**Dependence of the volume per atom of BaPI (Cc) on biaxial strain in the (100) plane**

Calculations with PBEsol in VASP are used to find the biaxial strain in the (100) plane at which BaPI (Cc) attains a volume per atom of 35.46 Å³, to within 0.06 Å³. Runs can be carried out at -2.4, -1.2, 0, +1.2 and +2.4 %, and at no other setting.

A first calculation at 0 % yields 34.85 Å³.

The value obtained so far is too low. Since stretching a crystal usually gives it more volume, the next run uses +2.4 %, which gives 35.46 Å³.

With the result inside the tolerance, the search is complete after two runs.